### Finding the pressure that gives HfSnSe4 (P-3m1) a target density

The goal is the pressure that brings the density of HfSnSe4 (P-3m1) to 7.22 g/cm³, within 0.04 g/cm³. We calculate with CHGNet 0.3.0+D3(BJ) in the chgnet package. The data set contains runs at 0, 1.5, 3 and 6 GPa only.

The first run, at 0 GPa, gives 6.98 g/cm³. The value so far is too low. Since pressure raises the density, the search moves to 1.5 GPa, which gives 7.24 g/cm³. The result is close enough to the target, and no further run is needed. Interpolating the results, we estimate that exactly 7.22 g/cm³ occurs at about 1.38 GPa.